The density of TiO2 (rutile) should come to 4.25 g/cm³, within 0.01 g/cm³. I search over the biaxial strain in the (001) plane, with r2SCAN in the unnamed plane-wave code. The available settings are -1.5, -0.75, 0, +0.75 and +1.5 %, and nothing in between.

I start at -0.75 %. It gives 4.29 g/cm³.

The value so far is too high. Since stretching a crystal usually lowers its density, I moved to +0.75 %, which gave 4.21 g/cm³.

The last two points, joined by a straight line, put the target near 0.00 %. Closest available: 0 %. It gives 4.25 g/cm³.

That meets the target of 4.25 g/cm³, and I end the search.